The task is to find the strain along [100] under uniaxial stress at which the mean nearest-neighbour distance of GaRu2Bi (P2_1) reaches 2.5774 Å, within 0.0005 Å. Calculations with r2SCAN in VASP answer it. Settings are fixed in advance. They are -1.5, -0.75, 0, +0.75 and +1.5 %, and runs are possible at these only.

The search starts at 0 %. The result is 2.5755 Å. The value so far is too low. It is known that stretching a crystal usually moves its atoms apart. The next setting is therefore +1.5 %. It gives 2.5791 Å. The last two runs define a straight line. It meets the target near +0.79 %. The run is made at +0.75 %, the nearest setting, and gives 2.5777 Å. The target is met. The search ends here, after three runs.